Using TASK in GPAW, the minimum direct gap is calculated for one candidate after another, in order to find which of 13 crystals that contain magnesium reaches 3.3 eV within 0.2 eV. The structures entering these calculations were taken from an earlier relaxation with r2SCAN. Already known for all candidates is the mean atomic mass, listed in the table below.

| candidate | mean atomic mass (u) |
|---|---|
| CaMgO2 (Pmmn) | 24.10 |
| MgAg2SnTe4 (I-42m) | 108.64 |
| Ca2MgWO6 (Fm-3m) | 38.43 |
| MgGeN2 (R-3m) | 31.24 |
| MgAg2SnS4 (I-42m) | 60.87 |
| MgC2 (rutile) | 16.11 |
| KMg2InS4 (I-42m) | 41.35 |
| MgO (NiAs type) | 20.15 |
| Mg2InAgS4 (I-42m) | 49.94 |
| MgWPb2O6 (Fm-3m) | 71.85 |
| MgGeO2 (R-3m) | 32.23 |
| MgAg2SnSe4 (I-42m) | 84.33 |
| LiMg2InS4 (I-42m) | 37.33 |

The choice is guided by earlier results for crystals that contain magnesium: where the mean atomic mass is higher, the minimum direct gap mostly takes a smaller value. The first candidate is MgAg2SnS4, whose minimum direct gap comes out as 1.7 eV. Since the value is too low, a candidate with a lower mean atomic mass is chosen, namely Ca2MgWO6 (38.43 u). The calculation gives 3.8 eV. The last two results, joined by a straight line, point to a mean atomic mass of about 43.77 u. The nearest candidate left is KMg2InS4 (41.35 u), which gives 4.5 eV. The rule of thumb fails for KMg2InS4, whose result moved away from the target. The mean atomic mass is thus not decisive on its own, and further candidates are calculated. To lower the result, the search moves to a higher mean atomic mass: Mg2InAgS4, with 49.94 u, gives 3.2 eV. The search is thus complete: this crystal meets the requirement within the tolerance.